We search 16 films that contain phosphorus for an ionisation energy of 9.496 eV within 0.100 eV, running HSE06 in VASP 6.6.1 for one candidate after another. The crystal structures were relaxed beforehand with PBEsol. The band gap of each candidate is known from earlier calculations:

| candidate | crystal structure | film | band gap (eV) |
|---|---|---|---|
| AlGaInP3(11-20) | P3m1 | 7.9 Å | 2.02 |
| Al5As4P(100) | I-4m2 | 8.0 Å | 1.83 |
| Al2InP3(010) | Imm2 | 17.8 Å | 1.66 |
| Sr2Zn2AsPF2(100) | – | 8 Å, P at the surface | 1.83 |
| Ti2Rh2AsP(110) | – | 8 Å, P at the surface | 0.56 |
| GaPO4(100) | I-4 | 4.9 Å | 4.85 |
| Al4AsP3(11-20) | R3m | 3.9 Å | 2.91 |
| Al3GaSb3P(010) | Cm | 10.6 Å | 1.10 |
| Ba5P4(100) | Pnma | 8.3 Å | 0.99 |
| In4SbAsP2(11-20) | – | 9 Å, As at the surface | 1.53 |
| B2PN(11-20) | R3m | 7.2 Å | 1.05 |
| Al2In2PN3(010) | Cm | 7.0 Å | 2.07 |
| Al3AsP2(100) | – | 8 Å, As at the surface | 2.04 |
| Ga4InP5(11-20) | R3m | 3.9 Å | 2.53 |
| AlInAsP(11-20) | P3m1 | 4.1 Å | 2.75 |
| Al3As2P(100) | I-4m2 | 7.9 Å | 1.86 |

Earlier results for films that contain phosphorus show that those with a larger band gap mostly have a higher ionisation energy. This guides the choice of the next candidate. We start with Al5As4P(100). Its ionisation energy comes out as 5.904 eV. Too low. The next candidate, GaPO4(100), has a larger band gap of 4.85 eV and gives 9.452 eV. It is the crystal that was looked for, found after two runs.